Reaching a target transverse speed of sound in MgB2 (P6/mmm) through the share of Mg replaced by Ti

The task is to find the share of Mg replaced by Ti that gives MgB2 (P6/mmm) a transverse speed of sound of 7.595 km/s within 0.040 km/s. Each run is a PBEsol calculation in VASP 6.6.1. We can run the calculations at 0, 25, 50, 75 and 100 % and at no other setting.

Starting at 100 %, the result is 7.691 km/s. The opening run was at the limit of the settings and gave too high a value. All other settings are therefore on the same side, and 75 % came next. It returned 7.573 km/s. This is close enough to 7.595 km/s, and the search ends after two runs. The runs, interpolated, place exactly 7.595 km/s at around 79.7 %.